### Tuning the mean nearest-neighbour distance of Al4Sb3As (Cmmm) by pressure

The question is at which pressure the mean nearest-neighbour distance of Al4Sb3As (Cmmm) reaches 2.8616 Å, within 0.0030 Å. Calculations with r2SCAN in VASP answer it. Runs are available only at 0, 2, 4 and 6 GPa.

Run one is at 0 GPa and gives 2.8833 Å. So far the result is too high. Because pressure usually brings the atoms closer together, the search moved to 4 GPa. That run gave 2.8370 Å.

The last two runs, joined by a straight line, point to about 1.9 GPa. The next run is at 2 GPa, the nearest setting. It gives 2.8601 Å. No further runs are needed. The tolerance is met.